Which of the crystals of three elements has the wanted mean nearest-neighbour distance

Which of 15 crystals of three elements has a mean nearest-neighbour distance of 2.8028 Å, within 0.0400 Å? The mean nearest-neighbour distance is calculated with PET-OMat-S in UPET 0.3.1, one candidate at a time. Below, each candidate is listed with its mean atomic mass, which is known beforehand.

| candidate | mean atomic mass (u) |
|---|---|
| Ge5SnN8 (R-3m) | 42 |
| Sc2InN3 (I-4m2) | 41 |
| CoNi2S4 (spinel) | 44 |
| Sn4Te3Se (P4/mmm) | 117 |
| K3LuI6 (Fm-3m) | 105 |
| Ge6Se5S (C2/m) | 72 |
| In8Sb7As (Fmm2) | 115 |
| Fe3Ni3Pt (R3m) | 77 |
| YPtSb (half-Heusler) | 135 |
| Hf3NbC4 (R-3m) | 85 |
| V2CuS4 (spinel) | 42 |
| FeCoPd (Imm2) | 74 |
| Hg5TeS4 (I-4m2) | 126 |
| Fe2CoPt (P2/m) | 91 |
| ZrTa2N3 (P-6) | 83 |

The choice is guided by earlier results for crystals of three elements, in which a higher mean atomic mass mostly comes with a larger mean nearest-neighbour distance.

The search starts with CoNi2S4, which gives 2.1762 Å. Since the value is too low, we choose Fe2CoPt, whose mean atomic mass is higher, at 91 u. Its result is 2.6132 Å. A straight line through the last two results puts the target at a mean atomic mass of about 111 u. Among the remaining candidates, In8Sb7As comes nearest, with 115 u, and gives 2.8157 Å. This crystal meets the target of 2.8028 Å within the tolerance, so it is the one we wanted.